For FeNiPdPt (P2/m), which strain along [100] under uniaxial stress gives a volume per atom of 13.685 Å³, within 0.010 Å³? We answer this with calculations in SIESTA 5.4.2, using PBE. A run may be requested at 0, +1.5, +3 and +4.5 %, but not at any other setting.

A first calculation at +1.5 % yields 13.749 Å³.

So far the result is too high. Given that stretching a crystal usually gives it more volume, the setting on the side indicated is 0 %, and it yields 13.689 Å³. That is close enough to the target to count, and the search ends here.